**Finding the biaxial strain in the (001) plane that gives LaN (rock salt) the volume per atom we want**

We now use MACE 0.3.16 and MACE-MPA-0 to find out at what biaxial strain in the (001) plane the volume per atom of LaN (rock salt) comes to 18.822 Å³, allowing a tolerance of 0.030 Å³. Runs are possible at 0, +1, +2 and +3 %, and at no other settings in between or beyond these.

A first run at 0 % returns 18.619 Å³. With the value currently too low, we can use the fact that stretching a crystal usually gives it more volume. This points us to +1 %, which gives 18.826 Å³. That falls within the tolerance, and the search is complete.